The elastic constant C11 of crystals of space group R3 and selection of a candidate with the target value

A crystal with an elastic constant C11 of 73.6 GPa, within 5.0 GPa, was searched for among 8 crystals of space group R3. To this end, the elastic constant C11 was computed with the unnamed code, using PBEsol, for one candidate at a time. The following table lists the candidates together with their mean nearest-neighbour distance, taken from earlier calculations.

| candidate | mean nearest-neighbour distance (Å) |
|---|---|
| CdBiO3 | 2.1784 |
| In6BSb7 | 2.6223 |
| GaIn6As7 | 2.5701 |
| Cd2BiSbO6 | 2.0915 |
| CdSbO3 | 2.0889 |
| GaIn6P7 | 2.4775 |
| AlIn6Sb7 | 2.7667 |
| GaIn6Sb7 | 2.7603 |

The choice of the next candidate was based on earlier results for crystals of space group R3, according to which a larger mean nearest-neighbour distance is mostly accompanied by a lower elastic constant C11. The search was started with Cd2BiSbO6, giving 216.1 GPa. The value being above the target, the next candidate was GaIn6Sb7, which has a larger mean nearest-neighbour distance (2.7603 Å). It gave 76.6 GPa. With this value, the crystal sought was found, and no further candidates were examined.